## Searching crystals that contain oxygen for a given elastic constant C12

This brief searches 15 crystals that contain oxygen for one whose elastic constant C12 is 36.20 GPa, to within 4.00 GPa. Each candidate is calculated in turn with rigid-ion Morse, using LAMMPS 22 Jul 2025.

The mean nearest-neighbour distance of each candidate is known from earlier calculations and is listed below.

| candidate | mean nearest-neighbour distance (Å) |
|---|---|
| SnO2 (Pa-3) | 2.0858 |
| Zn5CoO6 (P3m1) | 1.9643 |
| Mn3Co2O5 (R-3m) | 2.1706 |
| TiMn2SnO6 (R3) | 2.0034 |
| Al2NiO4 (spinel) | 1.9159 |
| Sr6SnO8 (Fm-3m) | 2.3224 |
| Zr2GeO6 (P-3m1) | 2.0888 |
| Ba7CaSn8O24 (Pm-3m) | 2.2229 |
| ZrZnO3 (R-3) | 2.0658 |
| MgZnO2 (I-42d) | 1.9518 |
| SrCaTi2O6 (P4/mmm) | 2.0948 |
| ZrMn2SnO6 (R3) | 2.0729 |
| MgCo3O4 (P4/mmm) | 2.1210 |
| Mg2Ge3O8 (P6_3mc) | 1.8988 |
| Zn2SiSnO6 (R-3) | 1.8456 |

Earlier results for crystals that contain oxygen show that those with a larger mean nearest-neighbour distance mostly have a lower elastic constant C12. This guides the choice of candidates. For Mg2Ge3O8, the first candidate, the calculated elastic constant C12 is 136.05 GPa. To bring the value down, the search moves to a larger mean nearest-neighbour distance. With 2.1706 Å, Mn3Co2O5 is chosen, and it gives 88.36 GPa. Since the value is too high, we turn to Sr6SnO8, with a larger mean nearest-neighbour distance of 2.3224 Å. The result is 36.25 GPa. That matches the target of 36.20 GPa, so this is the crystal that was sought.